**Adjusting pressure to reach a target density in NaInO2 (R-3m)**

To find the pressure at which NaInO2 (R-3m) has a density of 6.003 g/cm³ within 0.050 g/cm³, runs at several settings are calculated with PBE in Quantum ESPRESSO. Calculations are available only at 0, 5, 10 and 20 GPa.

Starting at 0 GPa, the result is 5.463 g/cm³. So far the value is too low. It is known that pressure raises the density, and this points to 5 GPa as the next setting. The calculation there gives 5.747 g/cm³. A straight line through the last two runs reaches the target at about 9.5 GPa. The nearest available setting is 10 GPa, which gives 5.986 g/cm³. The result is within the tolerance, and with that the search is complete after three runs.

The following table gives every run mentioned above, listed in the order they were made.

| pressure (GPa) | density (g/cm³) |
|---|---|
| 0 | 5.463 |
| 5 | 5.747 |
| 10 | 5.986 |